I sought the strain along [010] under uniaxial stress at which the uniaxial stress of MnTe (Cmcm) comes to -0.9 GPa with a tolerance of 0.2 GPa, running PBEsol calculations in GPAW 26.7.0 at several settings. The available data are limited to the settings -2.4, -1.2, +1.2 and +2.4 %.

At +2.4 %, the starting point, the result is 1.7 GPa. The value so far is too high. Since more stretching needs more tensile stress, I move to -1.2 %, which gives -0.8 GPa. This lies within the tolerance of the target, so I end the search here, after two runs.